**Setting the electron affinity of MgSiN2 (I-42d) by adjusting the thickness of a film with (110) faces**

Here I determine the thickness of a film with (110) faces at which MgSiN2 (I-42d) reaches an electron affinity of 2.914 eV, within 0.020 eV, by calculation with PBEsol in Quantum ESPRESSO. I can only carry out calculations at 4.9, 6.5, 8.2 and 9.8 Å and at no other setting.

I start at 9.8 Å, which gives 2.741 eV. I began with the setting at the end of the range. The value there is too low, so the remaining candidates all lie on one side, and I continue with 8.2 Å, which gives 2.834 eV.

The result improved but is not there yet, so I continue in the same direction to 6.5 Å, finding 2.925 eV. This is within the tolerance, so the search ends here after three runs.